### Selecting a crystal with a target shear modulus from crystals that contain titanium

Among 16 crystals that contain titanium, the aim was to find one with a shear modulus of 117.38 GPa within 5.00 GPa. The shear modulus was calculated for one candidate at a time with PET-OMat-S in UPET 0.3.1.

For each candidate, the formation energy was already available from earlier calculations and is listed here.

```
candidate           formation energy (eV/atom)
Ti5Ta3Si8 (Pmm2)                         -0.42
TiAlWMo (F-43m)                          -0.13
HfTiCo4Si4 (Cmmm)                        -0.68
Ti2GaMo (P4/mmm)                         -0.39
Ti3MoN2 (C222)                           -1.10
TiMoGe (P3m1)                             0.00
Ti2VCN2 (I4mm)                           -1.26
Ti3CdN (Pm-3m)                           -0.84
TiNbWC2 (R3m)                            -0.50
Ti8CN3 (Cmmm)                            -1.20
TiCrWN3 (P3m1)                           -0.71
TiCrMo2B4 (Amm2)                         -0.63
Hf3TiNb2N6 (P-3m1)                       -1.53
Ti2HgSn (Pmmm)                           -0.15
TiTaSi2Ge2 (C2)                          -0.40
ZrTiRuN3 (P3m1)                          -1.01
```

Earlier results for crystals that contain titanium had shown a tendency for those with a higher formation energy to have a lower shear modulus, and the search made use of this.

The first candidate was TiAlWMo, for which the shear modulus came out as 49.60 GPa. As the last result was too low, the search moved to a lower formation energy and took Ti3CdN (-0.84 eV/atom), giving 69.09 GPa. The next candidate, Ti2VCN2, was chosen for its lower formation energy of -1.26 eV/atom, because the previous value was too low. It gave 173.14 GPa. Fitting a straight line to the last two points gave a formation energy of roughly -1.03 eV/atom for the target. The candidate nearest to this, ZrTiRuN3 (-1.01 eV/atom), gave 108.34 GPa. The straight line through the previous two results reached the target at a formation energy of about -1.04 eV/atom. Among those left, Ti3MoN2 was nearest, at -1.10 eV/atom, and its result was 83.70 GPa. The rule of thumb failed for Ti3MoN2, whose result lay further from the target. The formation energy alone was therefore not decisive, and the search went on. The next candidate, Ti8CN3, was chosen for its lower formation energy of -1.20 eV/atom, because the previous value was too low. It gave 120.68 GPa. This crystal was therefore the one sought, and the search ended.